What biaxial strain in the (001) plane gives Mg4CoNiIr10B4 (P4/m) a volume per atom of 12.345 Å³, within 0.030 Å³? PBEsol calculations in the unnamed code provide the answer. Calculations are available only at -3.6, -2.4, -1.2 and 0 %.

The search starts at 0 %, which gives 12.522 Å³. So far the result is too high, and stretching a crystal usually gives it more volume. The search therefore continues with −2.4 %, giving 12.140 Å³. Through the last two results, a straight line meets the target at about −1.1 %, so the next run is at −1.2 %. It gives 12.325 Å³. This is within the tolerance, so the search ends after three runs.

For reference, the runs are listed below in the order they were made.

| strain (%) | volume per atom (Å³) |
|---|---|
| 0 | 12.522 |
| −2.4 | 12.140 |
| −1.2 | 12.325 |